# Finding the biaxial strain in the (001) plane at which Co2Ni2Si3Ge (Pm) reaches a chosen density

This part asks at which biaxial strain in the (001) plane the density of Co2Ni2Si3Ge (Pm) comes to 6.659 g/cm³, with a tolerance of 0.010 g/cm³. To answer this, calculations were run with WC in SIESTA. Calculations can only be carried out at the following settings: 0, +0.8, +1.6 and +2.4 %.

Starting at 0 %, the calculated value is 6.748 g/cm³. Because stretching a crystal usually lowers its density, and the value at this point is too high, it makes sense to move to +0.8 %. This run gave 6.694 g/cm³. Following a straight line through the last two points, the target should be reached at about +1.32 %. At +1.6 %, the closest setting available, the result is 6.636 g/cm³. The search ends without a match. The results for +0.8 % and +1.6 % bracket the target of 6.659 g/cm³, but both are outside the tolerance, and there is no setting between them. The nearest result is 6.636 g/cm³, from +1.6 %. Drawing a straight line between the two results gives an estimate of about +1.28 % for the target.